Matching a wanted maximum zone-centre phonon frequency without LO shift within crystals of space group P-3m1

We search 11 crystals of space group P-3m1 for a maximum zone-centre phonon frequency without LO shift of 556.42 cm⁻¹, within 20.00 cm⁻¹, running PET-OMat-S in UPET 0.3.1 on a single candidate at each step. The table below lists the known mean atomic mass for every candidate.

```json
[
  {"candidate": "Ni2Pt", "mean atomic mass (u)": 104.2},
  {"candidate": "Ti2CrN3", "mean atomic mass (u)": 31.6},
  {"candidate": "ZnCd2TeSe2", "mean atomic mass (u)": 96.0},
  {"candidate": "MnMoP2", "mean atomic mass (u)": 53.2},
  {"candidate": "Ti2Nb", "mean atomic mass (u)": 62.9},
  {"candidate": "W2MoO9", "mean atomic mass (u)": 50.6},
  {"candidate": "MgHfAg2Se4", "mean atomic mass (u)": 91.8},
  {"candidate": "ZrSi2N3", "mean atomic mass (u)": 31.6},
  {"candidate": "GaAuSe2", "mean atomic mass (u)": 106.2},
  {"candidate": "CeAg2As2", "mean atomic mass (u)": 101.1},
  {"candidate": "KEuAu2As2", "mean atomic mass (u)": 122.5}
]
```

Earlier results for crystals of space group P-3m1 show that those with a higher mean atomic mass mostly have a lower maximum zone-centre phonon frequency without LO shift. This guides the choice of the next candidate.

The first candidate is KEuAu2As2, with a maximum zone-centre phonon frequency without LO shift of 164.84 cm⁻¹.

The result lies below the target. We move to a lower mean atomic mass and take Ti2Nb (62.9 u), which yields 224.01 cm⁻¹.

Since the value is too low, the next choice is Ti2CrN3, with a lower mean atomic mass of 31.6 u. The calculation returns 556.84 cm⁻¹.

Ti2CrN3 meets the target with 556.84 cm⁻¹, after three runs.